The task is to find, among 9 crystals that contain gallium, one with a maximum zone-centre phonon frequency without LO shift of 322.9 cm⁻¹ ± 10.0 cm⁻¹. Candidates are calculated one after another with r2SCAN in the unnamed code.

The table below summarises the volume per atom for each candidate, taken from earlier calculations.

```
candidate	structure	volume per atom (Å³)
Mg2GaCuSe4	I-42m	24.01
Ga3CuP2Se2	P-4m2	21.01
Al4GaCo5	P4/mmm	11.30
ScAlGa2O6	R3	9.80
AlGaIn2AsN3	Cm	15.45
YGaN2	R-3m	11.95
GaAs	Pa-3	21.08
AlGa2AsP2	Imm2	21.13
GaInAs2N4	P3m1	13.78
```

Among crystals that contain gallium, a larger volume per atom has mostly gone together with a lower maximum zone-centre phonon frequency without LO shift in earlier results. The search uses this as a guide. We start with ScAlGa2O6. Its maximum zone-centre phonon frequency without LO shift comes out as 700.1 cm⁻¹. The value is too high. We move to a larger volume per atom and take AlGa2AsP2 (21.13 Å³), which gives 432.1 cm⁻¹. The straight line through the two latest results reaches the target at a volume per atom near 25.75 Å³, so Mg2GaCuSe4, at 24.01 Å³ the nearest remaining choice, is calculated next. It gives 304.4 cm⁻¹. The search ends here without a match. From the results so far and the rule that guided the search, the wanted crystal should have a volume per atom between 21.13 Å³ and 24.01 Å³, but none of the untried candidates falls in that range. The closest result was that of Mg2GaCuSe4, with 304.4 cm⁻¹.